For AgP2 (P2_1/c), the aim is to find the biaxial strain in the (001) plane at which the band gap becomes 0.397 eV, within 0.020 eV. This was done with PBEsol+D3, using SIESTA 5.4.2. The relaxation of the structures was done separately, with PBEsol, before these calculations. Keep in mind that we can run it at -2, 0, +1 and +2 %, and at no other setting.

Starting at -2 %, the result was 0.818 eV. Next comes +1 %, with a result of 0.493 eV. The reason for this choice is that the first run, at an end of the available settings, gave a value that was too high, which leaves only one side open. A straight line through the last two runs reaches the target at about +1.9 %. The nearest setting available is +2 %, which gave 0.384 eV. That meets the target within the tolerance, so there was no need to go further. In all, the search used three runs.